### Matching a target minimum direct gap among crystals of space group R3m that contain oxygen

Target: a minimum direct gap of 2.63 eV, within 0.20 eV. Candidates: 14 crystals of space group R3m that contain oxygen. Method: HSE06@PBE in GPAW 26.7.0, one calculation per candidate. Before these calculations, the crystal structures were relaxed with PBE. The mean atomic mass of each candidate is already known and is listed below.

```
candidate,mean atomic mass (u)
NaNbO3,32.8
ZrHfGeSnO6,55.7
NaNO3,17.0
AgNO3,34.0
CaHfO2F2,48.1
RbClO3,33.8
LiAlO2,16.5
SrCaPt3O8,64.7
BaPbSO,98.1
RbIO3,52.1
RbBrO3,42.7
Si2GeSnO8,31.3
ZnSnO2,54.0
ZrSi2GeO8,29.0
```

Among crystals of space group R3m that contain oxygen, a higher mean atomic mass has mostly gone with a smaller minimum direct gap in earlier results. That is used here to pick candidates.

The first candidate is ZrSi2GeO8, with a minimum direct gap of 5.68 eV. The result is above the target. Moving to a higher mean atomic mass, we try SrCaPt3O8 (64.7 u), which gives 2.61 eV. This crystal fits the target, and the search ends here.